### Finding the biaxial strain in the (10-10) plane that gives Si3N4 (P6_3/m) a target minimum direct gap

To find the biaxial strain in the (10-10) plane that brings the minimum direct gap of Si3N4 (P6_3/m) to 4.553 eV (within 0.020 eV), I ran a series of PBEsol calculations with VASP 6.6.1. The choice is limited to -2.4, -1.6, -0.8 and 0 %, so any answer has to be one of those.

Starting at 0 %, the run gives 4.380 eV. Too low on the first try, and that try was already at one end of the range. So the remaining candidates all lie on one side, and the next run uses −0.8 %, giving 4.487 eV. A linear estimate from the last two runs says about −1.29 %. So the next run is at −1.6 %, the nearest available, giving 4.593 eV. No setting hits the target. The neighbouring settings −1.6 % and −0.8 % give results on either side of 4.553 eV, but neither is within the tolerance. The closer one is −1.6 %, with 4.593 eV. A straight line between the two results reaches 4.553 eV at about −1.30 %.